The task is to find, among 12 crystals that contain lead, one with a minimum direct gap of 1.16 eV, to within 0.08 eV. Each candidate is calculated separately with LDA (VWN) in FLEUR. The crystal structures were relaxed beforehand with PBEsol, a different method from the one used for the values here. The following table gives the known mean atomic mass of every candidate.

```
candidate          structure  mean atomic mass (u)
CdPbSeS                  R3m                 107.7
Ba2ZrPbO6               I4/m                  66.9
PbTe               rock salt                 167.4
CdPbTeS                 P3m1                 119.8
PbS                rock salt                 119.6
Si3PbC4                 Pmm2                  42.4
PbTiO3                  I4/m                  60.6
NaPbI3      cubic perovskite                 122.2
ZrTiPb2O6               Pmm2                  64.9
CaPbSb4O12             P-31m                  51.5
Pb2TeSe                 R-3m                 155.2
ZrTiPb2O6              Fm-3m                  64.9
```

Earlier data on crystals that contain lead show a tendency that helps here. Those with a higher mean atomic mass mostly have a smaller minimum direct gap, and the next candidate is chosen accordingly.

1. We begin with PbTe. Its minimum direct gap comes out as 0.62 eV.
2. The result falls short, and the next choice is NaPbI3, whose mean atomic mass of 122.2 u is lower. It yields 1.12 eV.

The search ends with this crystal, after two runs.